We have been working through 12 crystals of four elements to find one with an effective electron mass of 0.158 mₑ, within 0.020 mₑ, by calculating the effective electron mass of each candidate in turn with PBE in ABINIT.

For each of the candidates, the band gap is available from previous calculations, as shown below.

\begin{tabular}{lrr}
\hline
candidate & structure & band gap (eV) \\
\hline
KLiPdBr4 & Pmmm & 0.895 \\
Al3BAs2P2 & Pmm2 & 0.686 \\
CaMgGe2O6 & R-3 & 3.855 \\
MgCd7Te5Se3 & Cm & 0.596 \\
Mg4SiSnO8 & F-43m & 3.002 \\
AlGaAg2S4 & Aem2 & 0.354 \\
Sr2ZrSnO6 & I4/m & 3.777 \\
MgPbSeS & R3m & 0.838 \\
Sc2AlGaO6 & Cm & 2.789 \\
YScInN3 & P3m1 & 1.201 \\
Sc2AlInN4 & Cm & 1.326 \\
YAl2In3N6 & Cm & 0.887 \\
\hline
\end{tabular}

Since earlier work on crystals of four elements found that a larger band gap usually accompanies a larger effective electron mass, the candidates were chosen with this in mind.

A first calculation, for Mg4SiSnO8, yielded an effective electron mass of 0.331 mₑ.

The result was too high. We therefore chose a candidate with a smaller band gap, Sc2AlInN4 with 1.326 eV, and obtained 0.528 mₑ.

Contrary to the trend we had relied on, Sc2AlInN4 moved the result away from the target, which tells us that more than the band gap is at work. We went on with the search. Since the value lay above the target, the next candidate was AlGaAg2S4, which has a smaller band gap of 0.354 eV, and its calculation returned 0.147 mₑ.

The search therefore stopped with this crystal as the one being looked for.